Calculations with LDA in CP2K are used to locate the biaxial strain in the (110) plane at which FeCoMo4B4 (P4/m) has a maximum atomic spin moment of 2.030 μB, within 0.006 μB. Structural relaxation preceded these calculations and was performed with PBE. Calculations are available only at -2, -1, 0, +1 and +2 %.

At 0 %, the starting point, the value is 2.016 μB. Since the result is too low and its dependence on the setting is not yet known, a second run follows at -1 %. It yields 1.984 μB.

The direction was wrong, so the setting is changed to +1 % on the other side. There the value is 2.048 μB. No available setting meets the tolerance. The results for 0 % and +1 %, which are neighbours, bracket the target of 2.030 μB without reaching it. Of the two, 0 % comes closest at 2.016 μB. Linear interpolation places the target at about +0.4 %.